For Ge5SnN8 (Pm), we searched for the biaxial strain in the (001) plane yielding a mean nearest-neighbour distance of 1.833 Å within 0.001 Å, with each run calculated at the PBEsol level in VASP 6.6.1. Runs can be carried out only at -3.6, -2.4, -1.2 and 0 %, with no intermediate settings.

The search starts at -1.2 % with a result of 1.844 Å.

So far the value is too high. It is known that stretching a crystal usually moves its atoms apart, and the search therefore continues with -3.6 %, for which we obtain 1.833 Å.

The result lies close enough to 1.833 Å to fall within the tolerance, and no further runs are needed.